### Mean nearest-neighbour distance of ZnS (zinc blende) as a function of biaxial strain in the (111) plane

At what biaxial strain in the (111) plane does the mean nearest-neighbour distance of ZnS (zinc blende) reach 2.3114 Å, within 0.0005 Å? Calculations with LDA in SIESTA are used to answer this. The available settings are limited to -0.5, 0, +0.5 and +1 %.

We start at +1 %, which gives 2.3130 Å. Given that stretching a crystal usually moves its atoms apart and that the present value is too high, the next run uses 0 %. Its result is 2.3092 Å. The last two runs, joined by a straight line, point to about +0.58 %. At +0.5 %, the nearest available setting, the result is 2.3114 Å. This run is within the tolerance, and the search concludes after three runs.